## Adjusting strain along [001] under uniaxial stress to reach a set minimum direct gap for RbNbO3 (Amm2)

Runs with PBE0 in Quantum ESPRESSO are used to locate the strain along [001] under uniaxial stress at which the minimum direct gap of RbNbO3 (Amm2) equals 5.4 eV, within 0.1 eV. The crystal structures were relaxed beforehand with PBEsol. Runs can be set up at -2.4, -1.2, 0, +1.2 and +2.4 %. Intermediate settings are not possible.

First run at 0 %: 5.1 eV. Below target. To find the direction, a second run at -1.2 %: 5.0 eV. Straight-line estimate: +3.6 %. Next run at the nearest available setting, +2.4 %. Result 5.4 eV. That meets the target 5.4 eV within tolerance. Search stopped after three runs.